Search among crystals of space group F-43m for a target band gap

From a set of 8 crystals of space group F-43m, a crystal with a band gap of 1.26 eV, allowing a deviation of 0.10 eV, is to be found. Each candidate is calculated individually in VASP 6.6.1 at the PBE+D3(BJ) level. The crystal structures used here had been relaxed beforehand with PBEsol. Known values of the mean atomic mass for the candidates are collected in the table below.

```
candidate  mean atomic mass (u)
Li2ZnGe                   37.97
ZnGa4CdO8                 41.76
CsKB6H6                   17.35
Ag8S3O                    81.26
In2SbAs                  106.58
NaLiAg6I8                105.77
Al6GaBN8                  22.16
Ag8SO3                    78.58
```

Candidates are selected using a trend found in earlier results for crystals of space group F-43m: those with a higher mean atomic mass mostly have a smaller band gap. The first candidate is CsKB6H6, for which a band gap of 4.61 eV is obtained. The last result exceeds the target. A candidate with a higher mean atomic mass is therefore calculated: Ag8S3O (81.26 u), which yields 1.22 eV. With this result inside the tolerance, the crystal is identified as the one sought, after two runs.